## Worked solution: matching the volume per atom of Hf2TiVO8 (Cm) by choice of biaxial strain in the (100) plane

Problem: at which biaxial strain in the (100) plane does the volume per atom of Hf2TiVO8 (Cm) reach 13.29 Å³, within 0.03 Å³? I answer this with SevenNet-0 calculations in SevenNet 0.13.0. For the calculations, I am limited to -2, -1, 0, +1 and +2 %.

The first run, at 0 %, gives 13.40 Å³.

With the value too high, I use the fact that stretching a crystal usually gives it more volume and pick -2 % next. This gives 13.13 Å³.

A straight line through the last two runs reaches the target at about -0.8 %. The nearest available setting is -1 %, which gives 13.27 Å³.

I am now within the tolerance of the target and stop after three runs.